Target: a volume per atom of 24.222 Å³ for Ga3AlAs4 (P-43m), within 0.200 Å³. The share of Ga replaced by In is varied in r2SCAN runs with VASP 6.6.1. Settings are limited to 0, 33.3, 66.7 and 100 %.

First run at 0 %: 22.773 Å³. The opening run took the outermost setting and fell short of the target. This leaves a single direction open. Moving to 66.7 % gives 25.512 Å³. A straight line through the last two runs reaches the target at about 35 %. The nearest available setting, 33.3 %, gives 24.140 Å³. This meets the target of 24.222 Å³ within tolerance, and no further runs are needed.